# Which share of Se replaced by P brings the lattice parameter a of HfSe2 (CdI2 type) to its target value

The question for this part of the work was at what share of Se replaced by P the lattice parameter a of HfSe2 (CdI2 type) comes to 3.719 Å, within 0.002 Å. We answered it with PBE+D3(BJ) calculations in the unnamed code. The calculations could only be carried out at 0, 5.56, 12.5 and 25 %, so the answer has to be read from these settings.

Our starting point was 5.56 %, where the calculation gave 3.706 Å.
The result lay too low. To learn which way to move, we ran a second calculation at 12.5 %, giving 3.690 Å.
Since the previous step led away from the target, the next run was placed on the opposite side, at 0 %, giving 3.720 Å.
The result matches the target of 3.719 Å within the tolerance, and with three runs made the search was finished.
Exactly 3.719 Å would, on interpolating between the runs, be reached at about 0.40 %.